Target: minimum optical phonon frequency of 62.26 cm⁻¹, tolerance 3.00 cm⁻¹. Candidates: 10 crystals that contain gallium. Method: PBEsol. Program: the unnamed code. Calculations are made one candidate at a time. Values of bulk modulus for all candidates are available from earlier calculations and are given in the table.

```json
[
  {"candidate": "YGaInN3 (P3m1)", "bulk modulus (GPa)": 182.08},
  {"candidate": "Ga7BN8 (Pm)", "bulk modulus (GPa)": 203.59},
  {"candidate": "AlGaInAs3 (P3m1)", "bulk modulus (GPa)": 64.58},
  {"candidate": "GaInAsN (Pmm2)", "bulk modulus (GPa)": 92.33},
  {"candidate": "Ga2InSbAs2 (Imm2)", "bulk modulus (GPa)": 57.33},
  {"candidate": "Ga2InAs3 (Imm2)", "bulk modulus (GPa)": 60.81},
  {"candidate": "Mg2GaCuSe4 (I-42m)", "bulk modulus (GPa)": 57.33},
  {"candidate": "TaNbGa2O8 (P2)", "bulk modulus (GPa)": 208.17},
  {"candidate": "AlGa4P2N3 (R3m)", "bulk modulus (GPa)": 125.32},
  {"candidate": "Ti3GaN2 (P6_3/mmc)", "bulk modulus (GPa)": 195.62}
]
```

In earlier results for crystals that contain gallium, crystals with a higher bulk modulus mostly also had a higher minimum optical phonon frequency, and this is used to direct the search.

1. Run 1, Ti3GaN2: 83.25 cm⁻¹.
2. Above target. Selecting a lower bulk modulus: AlGa4P2N3, bulk modulus 125.32 GPa, result 61.80 cm⁻¹.

This crystal is the one sought, and the search ends.